## The strain along [11-20] under uniaxial stress at which Ga4TeSe3 (P3m1) attains a prescribed transverse strain

The strain along [11-20] under uniaxial stress is varied until the transverse strain of Ga4TeSe3 (P3m1) lies within 0.05 % of -0.41 %. The transverse strain is obtained with vdW-DF-cx in SIESTA. Only the settings -2.4, -1.2, +1.2 and +2.4 % are available for calculation.

A first calculation at +1.2 % gives -0.26 %. The last result was too high. The relevant physical fact is that a crystal that is stretched in one direction usually shrinks across it. Accordingly, +2.4 % was chosen next. This run gave -0.53 %. The settings +1.2 % and +2.4 % are neighbours among those available. The target of -0.41 % lies between their results. Neither result is within the tolerance. The closer one comes from +2.4 %, with -0.53 %. A straight line between the two results reaches the target at about +1.9 %.